The question addressed here is which of 12 crystals that contain oxygen reaches a minimum direct gap of 2.09 eV, allowing a deviation of 0.10 eV. Candidates were calculated singly with r2SCAN+rVV10 in VASP.

For every candidate, the mean atomic mass is known beforehand and given below.

| candidate | structure | mean atomic mass (u) |
|---|---|---|
| TiSiO4 | F-43m | 23 |
| CdSnO2 | Pmn2_1 | 66 |
| MgZnW2O8 | P2 | 49 |
| MgZn2O3 | P-3m1 | 34 |
| Nb2O5 | Cm | 38 |
| LaAlO3 | cubic perovskite | 43 |
| TiSnPb2O6 | Fm-3m | 68 |
| KNbO3 | R3m | 36 |
| ZnSnO2 | P4mm | 54 |
| TlCu7O4 | P2/m | 59 |
| MgCdSn2O4 | P4mm | 55 |
| GePb5O8 | P-1 | 88 |

For crystals that contain oxygen, earlier results indicate that the minimum direct gap is mostly smaller where the mean atomic mass is higher. The choice of candidates follows this tendency.

The value obtained for TlCu7O4, the starting candidate, is 0.71 eV.

The value lies below the target. Nb2O5, whose mean atomic mass is lower at 38 u, is therefore calculated next and gives 3.07 eV.

Linear estimate from the last two results: a mean atomic mass of about 47 u. The closest remaining candidate is MgZnW2O8, at 49 u. It gives 3.54 eV.

Contrary to the rule of thumb, the result for MgZnW2O8 moved away from the target, so the mean atomic mass is evidently not the only factor. The search continues. To lower the result, a candidate with a higher mean atomic mass is needed. MgCdSn2O4, at 55 u, gives 1.55 eV.

Linear estimate from the last two points: target at a mean atomic mass of about 53 u. Closest remaining candidate: ZnSnO2, at 54 u. Result: 2.11 eV.

This crystal meets the target within the tolerance and is the one sought.